Among 15 crystals that contain gallium, a crystal with a band gap of 2.102 eV, within 0.100 eV, is sought. Candidates are calculated one after another with HSE06+D3(BJ), using VASP 6.6.1. The underlying structures are those obtained from an earlier relaxation with PBE.

The table below gives the known mean atomic mass of every candidate.

```json
[
  {"candidate": "BaGaGeH (P3m1)", "mean atomic mass (u)": 70.17},
  {"candidate": "GaN (wurtzite)", "mean atomic mass (u)": 41.87},
  {"candidate": "GaP (wurtzite)", "mean atomic mass (u)": 50.35},
  {"candidate": "GaAgSbCl (R3m)", "mean atomic mass (u)": 83.70},
  {"candidate": "GaAs (wurtzite)", "mean atomic mass (u)": 72.32},
  {"candidate": "AlGa2SbAs2 (P3m1)", "mean atomic mass (u)": 73.01},
  {"candidate": "AlGa2In9As12 (Cm)", "mean atomic mass (u)": 87.45},
  {"candidate": "GaSb (I-4m2)", "mean atomic mass (u)": 95.74},
  {"candidate": "AlGaO3 (R-3)", "mean atomic mass (u)": 28.94},
  {"candidate": "GaN (rock salt)", "mean atomic mass (u)": 41.87},
  {"candidate": "GaN (NiAs type)", "mean atomic mass (u)": 41.87},
  {"candidate": "ZnGa2Te4 (I-4)", "mean atomic mass (u)": 102.18},
  {"candidate": "GaP (zinc blende)", "mean atomic mass (u)": 50.35},
  {"candidate": "GaInSb2 (P-4m2)", "mean atomic mass (u)": 107.02},
  {"candidate": "Ga4Sb2AsP (Pm)", "mean atomic mass (u)": 78.54}
]
```

In earlier results for crystals that contain gallium, the mean atomic masses and band gaps mostly move in opposite directions: a higher mean atomic mass goes with a smaller band gap. The search draws on this.

Beginning with GaAgSbCl, the calculation yields a band gap of 1.223 eV.

As the value is too low, a candidate with a lower mean atomic mass is selected, namely BaGaGeH, with 70.17 u. Its result is 0.714 eV.

The value for BaGaGeH lies further from the target than before, although the rule of thumb suggested otherwise. Factors other than the mean atomic mass therefore play a role. The search is continued. Because the result lies below the target, the choice falls on a crystal with a lower mean atomic mass, namely GaP (wurtzite) (50.35 u). The calculated value is 2.103 eV.

This satisfies the tolerance, so the crystal is the one sought. The search required three runs in total.